**Screening films that contain gallium for a target band gap**

Calculations with the unnamed plane-wave code at the PBEsol level were carried out candidate by candidate to find which of 10 films that contain gallium has a band gap of 1.7 eV within 0.1 eV. Table entries below give the mean nearest-neighbour distance of each candidate as known from earlier calculations.

```
candidate,crystal structure,film,mean nearest-neighbour distance (Å)
AlGaIn4As6(010),Cm,6.3 Å,2.54
Sc2Al3GaN6(10-10),–,"9 Å, Sc at the surface",1.92
Th4AlGa(101),–,"9 Å, Ga at the surface",3.01
Al2GaInSbAs3(010),Cm,10.4 Å,2.49
AlGa4N5(10-10),–,"14 Å, Al at the surface",1.89
Ti2GaC(10-10),P6_3/mmc,5.3 Å,2.21
AlGaAg2As2I2(100),C2,6.1 Å,2.52
GaAlAs2(110),I-42d,10.0 Å,2.44
MgGa5Pt6(110),–,"10 Å, Mg at the surface",2.52
GaInF6(11-20),R-3,12.9 Å,1.90
```

In earlier results for films that contain gallium, crystals with a larger mean nearest-neighbour distance mostly had a smaller band gap, which guides the selection here.

For the first candidate, AlGaIn4As6(010), the calculation gives 0.4 eV. As the result is too low, Ti2GaC(10-10) was taken next because of its smaller mean nearest-neighbour distance, 2.21 Å, and it gives 0.0 eV. The value for Ti2GaC(10-10) departs further from the target, against the expected trend, so the mean nearest-neighbour distance is evidently not the only factor. Since the result falls short of the target, we moved to a smaller mean nearest-neighbour distance and calculated AlGa4N5(10-10) (1.89 Å), obtaining 1.7 eV. This crystal is therefore the one that was looked for, and the search ends after three runs.